Which biaxial strain in the (001) plane brings the Fermi velocity of TiZnPd2 (P4/mmm) to 3.05 ×10⁵ m/s within 0.02 ×10⁵ m/s? PBEsol runs in VASP decide it. The settings are limited to 0, +1, +2 and +3 %.

The first setting, +1 %, gives 2.92 ×10⁵ m/s.

Too low. A second run at +3 % shows which way to go. It gives 3.06 ×10⁵ m/s.

This lies within tolerance. No further runs are needed.